Which share of Co replaced by Ni brings the Young's modulus of Co5Cu (Cm) to 183.25 GPa? We accept anything within 0.60 GPa. To find out, we run EAM in LAMMPS 22 Jul 2025. Nothing between the listed points is computed. The available settings are 0, 20, 60, 80 and 100 %.

The search begins at 0 %, which gives 174.55 GPa.
At the extreme setting used first, the computed value is too low. The remaining settings lie on a single side, and 20 % is taken next. It gives 177.91 GPa.
Draw a straight line through the last two runs. It hits the target at about 52 %. The nearest setting we can use is 60 %, and it gives 183.54 GPa.
That is close enough to the target. The search took three runs.